**Finding the pressure that gives ZnSiN2 (P-6m2) a chosen mean nearest-neighbour distance**

This search asks which pressure gives ZnSiN2 (P-6m2) a mean nearest-neighbour distance of 1.814 Å, with a tolerance of 0.001 Å. The answer comes from a series of calculations with PBE+D3(BJ) in Quantum ESPRESSO 7.5. Only 0, 1.5, 3 and 6 GPa are available as settings for the runs, and any answer must be chosen from among them.

To get started, we calculate at 3 GPa and obtain 1.806 Å.

Because the current value is too low, we need to push it the other way. Here a basic physical fact helps: pressure usually brings the atoms closer together. Following it, we choose 1.5 GPa and obtain 1.810 Å.

A straight line through the last two runs reaches the target at about 0.0 GPa. The nearest setting available is 0 GPa, and it gives 1.814 Å.

The result lies within the tolerance, which means the search is finished. Reaching 1.814 Å took three runs.